Among 12 crystals that contain gallium, one with a band gap of 1.22 eV, within 0.10 eV, was sought. Each candidate was calculated in turn with r2SCAN in GPAW. Relaxed structures were taken from prior PBEsol calculations.

The mean atomic mass of every candidate was already known and is listed below.

| candidate | mean atomic mass (u) |
|---|---|
| Al2GaAs2P (P1) | 50.75 |
| GaAlP2 (P3m1) | 39.66 |
| Ga2PC2 (I4/mmm) | 38.89 |
| Al2GaIn2As3P2 (Pm) | 64.00 |
| Ga2CdO4 (spinel) | 45.12 |
| YGa4InN6 (P3m1) | 47.22 |
| Sc2Al2GaSb5 (Imm2) | 82.24 |
| GaN (wurtzite) | 41.87 |
| GaSb (Immm) | 95.74 |
| Al2GaInSb4 (P3m1) | 90.69 |
| Ga3In3Sb2P4 (Cm) | 76.75 |
| Ga3AlN4 (P3m1) | 36.52 |

The choice of the next candidate was guided by earlier results for crystals that contain gallium: in these, a higher mean atomic mass was mostly found together with a smaller band gap.

The search started from Ga3AlN4, which gave 2.96 eV. This was too high, so a crystal with a higher mean atomic mass came next: Ga3In3Sb2P4, with a mean atomic mass of 76.75 u. It gave 0.61 eV. A linear estimate from the last two results placed the target near a mean atomic mass of 66.31 u. The closest remaining candidate was Al2GaIn2As3P2, at 64.00 u, which gave 1.29 eV. With this, the crystal matching 1.22 eV had been found, after three runs.